# Elastic constant C12 of crystals that contain selenium: search for a target value

The aim was to find which of 15 crystals that contain selenium had an elastic constant C12 of 32.1 GPa, within 1.0 GPa. The elastic constant C12 was calculated for one candidate at a time with PET-OMat-S in UPET. Each candidate's volume per atom, known from previous calculations, is shown in the table below.

| candidate | structure | volume per atom (Å³) |
|---|---|---|
| Mg3Ag2Se4 | P-43m | 25.906 |
| InAgSeS | R3m | 21.650 |
| BiSe | rock salt | 28.997 |
| Be2CdHgSe4 | P3m1 | 23.370 |
| BaSe | rock salt | 37.385 |
| CdW6PbSe6 | P-6 | 22.207 |
| LiAlSe2 | R3m | 23.709 |
| InHgPSe | R3m | 28.361 |
| Cu3TeSe | P4mm | 18.123 |
| Cd6TeSe4S | P3m1 | 30.260 |
| MgZn3Cd3Se7 | R3m | 26.732 |
| Mg2Cd3SeS4 | R3m | 25.649 |
| Ti6SeS5 | P-6m2 | 15.167 |
| Hg4SeS3 | P-43m | 27.915 |
| SnPbSeS | R3m | 27.498 |

For crystals that contain selenium, a larger volume per atom had mostly gone with a lower elastic constant C12 in earlier results, and this was used to decide which candidate to try.

MgZn3Cd3Se7 came first and gave an elastic constant C12 of 33.6 GPa. Since the value exceeded the target, Hg4SeS3, with its larger volume per atom of 27.915 Å³, was taken next, giving 41.1 GPa. Against the rule of thumb, Hg4SeS3 took the result further from the target. The volume per atom was clearly not the only factor, and the search continued. Since the value exceeded the target, Cd6TeSe4S, with its larger volume per atom of 30.260 Å³, was taken next, giving 32.6 GPa. Its result matched 32.1 GPa within the tolerance, which made it the crystal looked for.